# Identifying a candidate with the required volume per atom among crystals of space group Cm

Using UPET 0.3.1 with PET-OMAD-S, the volume per atom is calculated for candidates from 13 crystals of space group Cm, one at a time, until one reaches 23.78 Å³ within 0.80 Å³. The table below lists the known mean atomic mass of each candidate.

```
candidate	mean atomic mass (u)
ZrHf2SiO8	50
Ga3InBi2SbP	112
Al8Cu4AgIr3	72
Si3Ge2PbC2	58
Bi2Sb2Te3S3	114
Bi2Sb2P3I3	114
SnPb3Te2Se2	144
AlIn4As3P2	77
Co2NiRuSi8	42
Zn4S3O	47
AlBAs2	47
Al3GaO6	25
ScBN2	21
```

The choice is guided by earlier results for crystals of space group Cm, in which a higher mean atomic mass usually accompanies a larger volume per atom.

A first calculation, for ScBN2, returns 11.24 Å³.

The value falls short of the target, so the next candidate should have a higher mean atomic mass. AlIn4As3P2, at 77 u, gives 25.90 Å³.

Drawing a straight line through the two latest results gives a mean atomic mass of about 69 u. Al8Cu4AgIr3, with 72 u, is the nearest of those remaining and gives 14.69 Å³.

The search ends without a match. Judging by the results so far and the rule used to guide the search, the sought crystal should have a mean atomic mass between 72 u and 77 u, yet none of the untried candidates falls within that range. The closest result was that of AlIn4As3P2, at 25.90 Å³.